Goal: an effective hole mass of 0.55 mₑ, within 0.06 mₑ. Candidates: 12 crystals that contain scandium. Method: PBEsol in VASP, one candidate per run.

Earlier calculations give the minimum direct gap of each candidate:

\begin{tabular}{lr}
\hline
candidate & minimum direct gap (eV) \\
\hline
Y2ScInN4 (C2/m) & 1.373 \\
Sc3In3WO12 (R3) & 3.042 \\
ScZn2PN4 (I-4) & 3.115 \\
La3ScO6 (Cm) & 3.628 \\
LaScSe3 (Pnma) & 1.180 \\
ScAlN2 (P4/mmm) & 0.576 \\
Sc3Al2GaN6 (Pmm2) & 0.839 \\
Y3ScGa2N6 (C2/m) & 1.212 \\
Lu2YSc3O9 (P3m1) & 3.818 \\
Sc3In4BN8 (P3m1) & 0.453 \\
NaScZn4N4 (P2/m) & 0.873 \\
Sc2GaIn2N5 (Imm2) & 1.143 \\
\hline
\end{tabular}

Earlier results for crystals that contain scandium show that a larger minimum direct gap mostly goes with a larger effective hole mass. This guides the choice. For ScZn2PN4, the first candidate, the effective hole mass is 1.38 mₑ. Above the target. Next candidate: Y2ScInN4, with a smaller minimum direct gap of 1.373 eV. Result: 0.56 mₑ. So the search ends with this crystal, close enough to 0.55 mₑ.